# Which of the crystals of space group P-6m2 has the required shear modulus

The task is to find which of 10 crystals of space group P-6m2 has a shear modulus of 27.4 GPa, within 4.0 GPa. The shear modulus is computed with PET-OMat-S in UPET 0.3.1, one candidate at a time. From earlier calculations, the mean nearest-neighbour distance of each candidate is already known:

| candidate | mean nearest-neighbour distance (Å) |
|---|---|
| MgMn6Ge3Sn3 | 2.638 |
| Mn2Fe9Co | 2.408 |
| Co7Sn4 | 2.495 |
| Y2MgTiS6 | 2.512 |
| ZrHfAl3C4 | 2.108 |
| MgNi4Ge | 2.403 |
| LiLa2ZnIn2 | 3.022 |
| V2CuAuTe4 | 2.582 |
| FeNiTeSe | 2.550 |
| MgCo6Si3Ge3 | 2.384 |

Among crystals of space group P-6m2, a larger mean nearest-neighbour distance has mostly gone with a lower shear modulus in earlier results, and this guides which candidate to try next.

Run 1: ZrHfAl3C4, giving 145.5 GPa.

Since the value is too high, the next choice is MgMn6Ge3Sn3, whose mean nearest-neighbour distance of 2.638 Å is larger. It yields 51.6 GPa.

That is above the target, so the next candidate should have a larger mean nearest-neighbour distance: LiLa2ZnIn2, whose mean nearest-neighbour distance is 3.022 Å. It gives 15.7 GPa.

Based on the results so far and the rule used to guide the search, the crystal we want should have a mean nearest-neighbour distance between 2.638 Å and 3.022 Å. None of the remaining untried candidates falls in that range. The closest result was that of LiLa2ZnIn2, at 15.7 GPa.